I look for the strain along [100] under uniaxial stress that gives H4C9N2O (C2/m) a uniaxial stress of -0.22 GPa, within 0.02 GPa. Method: rVV10, run in the unnamed plane-wave code. My choice is limited to -2, -1, +1 and +2 %.

Starting point -1 %. Result: -0.11 GPa. The value so far is too high. Since more stretching needs more tensile stress, I moved to -2 %, which gave -0.22 GPa. This result is within the tolerance, so no further runs are needed.